The aim was to find the pressure at which AlH3 (R-3c) has a band gap of 2.546 eV, to within 0.010 eV, using PBEsol calculations in VASP. The available runs are restricted to 0, 1.5, 3, 4.5 and 6 GPa, and intermediate settings were not computed.

At 0 GPa, the starting point, the result is 2.387 eV. With the first run at an extreme setting giving too low a value, there was only one way to go, and 3 GPa was run next, giving 2.546 eV. The result falls within the tolerance, so no further runs are needed. In total the search took two runs.